A search over crystals that contain arsenic for a chosen value of density

Among 8 crystals that contain arsenic, we look for one with a density of 5.58 g/cm³, within 0.10 g/cm³. The density is calculated with PBE in VASP for one candidate after another. The following table gives the mean atomic mass of all candidates, known before the search begins.

| candidate | mean atomic mass (u) |
|---|---|
| Al5As (Pmm2) | 35.0 |
| B2As (cubic Laves) | 32.2 |
| As2F (cubic Laves) | 56.3 |
| InAs (rock salt) | 94.9 |
| TaAs (CsCl type) | 127.9 |
| Ga3InAs4 (P-4m2) | 78.0 |
| Sc7As (P-3m1) | 48.7 |
| Ga4As3N (P4/mmm) | 64.7 |

To choose the next candidate, we use a trend seen in earlier results for crystals that contain arsenic: where the mean atomic mass is higher, the density is mostly higher as well. The search opens with Al5As. Its density is 2.90 g/cm³. We fall short of the target, so the next candidate is As2F, with a higher mean atomic mass of 56.3 u. Its result is 5.32 g/cm³. A straight line through the last two results puts the target at a mean atomic mass of about 58.6 u. Among the crystals left, Ga4As3N comes nearest, with 64.7 u, and it gives 5.86 g/cm³. After three runs, the search ends without a match. Taken together, the results so far and the rule that guided the search place the wanted crystal at a mean atomic mass between 56.3 u and 64.7 u, yet none of the untried candidates falls in that range. The closest result was that of As2F, at 5.32 g/cm³.